This search goes through 12 crystals of three elements looking for a minimum direct gap of 2.8 eV (tolerance 0.1 eV). Each candidate is calculated on its own, using HSEsol in VASP. Before these calculations, all structures had been relaxed with rev-vdW-DF2. For guidance, the mean atomic mass of each candidate, already known:

| candidate | structure | mean atomic mass (u) |
|---|---|---|
| PdSeS | Pca2_1 | 72 |
| AlB5N6 | Pm | 14 |
| GaInSe2 | P3m1 | 86 |
| W2SeS3 | P2_1/m | 90 |
| MgIn2Se4 | R-3m | 81 |
| TlAuI4 | P2_1/c | 151 |
| TiAsI | P3m1 | 83 |
| GeBi2Te4 | R-3m | 143 |
| GeSb2Te4 | R3m | 118 |
| GaInS2 | Cm | 62 |
| AlB2N3 | R-3c | 15 |
| CdPbTe2 | P-3m1 | 144 |

For crystals of three elements, past results show mean atomic mass and minimum direct gap mostly moving in opposite directions: a higher mean atomic mass, a smaller minimum direct gap. That steers the search.

The first run is W2SeS3, giving 1.9 eV. Below target. Next is GaInS2, with a lower mean atomic mass (62 u). Result: 2.5 eV. Too low, so we chose AlB2N3, with a lower mean atomic mass of 15 u. It gives 4.1 eV. After three runs, the search ends without a suitable crystal. By the guiding rule and what we've computed, its mean atomic mass should lie between 15 u and 62 u. No untried candidate does. The best we got was 2.5 eV, for GaInS2.